### Selection of films that contain oxygen by ionisation energy

Starting from 14 films that contain oxygen, candidates were calculated one by one with PBE in VASP to find one with an ionisation energy of 5.9 eV, within 0.1 eV.

For each candidate, the mean nearest-neighbour distance from earlier calculations is given here.

| candidate | crystal structure | film | mean nearest-neighbour distance (Å) |
|---|---|---|---|
| VAlO4(100) | I-4m2 | 7.4 Å | 1.755 |
| LaNbSi2O8(100) | I-4m2 | 3.5 Å | 1.732 |
| MgZnO2(010) | Cm | 6.6 Å | 1.925 |
| FeSbO4(110) | – | 7 Å, O at the surface | 1.915 |
| MgZn2CdO4(010) | Cm | 6.8 Å | 1.961 |
| MgO(001) | Pm-3n | 6.6 Å | 1.920 |
| RhO2(001) | rutile | 6.2 Å | 1.897 |
| YNbO4(100) | P2_1 | 10.4 Å | 1.996 |
| SrHfO3(100) | I4/mcm | 11.6 Å | 2.129 |
| ZrSiO4(110) | I4_1/amd | 4.7 Å | 1.739 |
| SnCO4(100) | I-4 | 7.3 Å | 1.502 |
| LuAlO3(11-20) | R3c | 5.2 Å | 1.923 |
| Mg2Zn3O5(100) | C2/m | 13.6 Å | 2.084 |
| ZnSO4(100) | I-4 | 5.0 Å | 1.553 |

For films that contain oxygen, earlier results indicated that the ionisation energy is mostly lower where the mean nearest-neighbour distance is larger. This was used to pick candidates.

1. First, FeSbO4(110) was calculated, giving 6.2 eV.
2. Since the value was too high, YNbO4(100) was calculated next, as its mean nearest-neighbour distance of 1.996 Å was larger. The result was 6.8 eV.
3. For YNbO4(100), the value moved the wrong way despite the rule of thumb, which showed that the mean nearest-neighbour distance was not the only factor. The search was continued. Being too high, this pointed to a crystal with a larger mean nearest-neighbour distance. The choice was SrHfO3(100), with 2.129 Å, and it gave 5.9 eV.

This crystal met the target of 5.9 eV and was therefore the one sought.